I looked for the share of In replaced by Al at which GaInAs2 (P3m1) has a volume per atom of 24.729 Å³, within 0.100 Å³. The runs used PET-OMAD-S+D3(BJ) in UPET. We can only run it at 0, 33.3, 66.7 and 100 %.

The first run, at 66.7 %, gave 22.907 Å³. That was below the target, and one run can't show the direction. A second run at 0 % gave 24.676 Å³. This lies within the tolerance of the target. The search took two runs.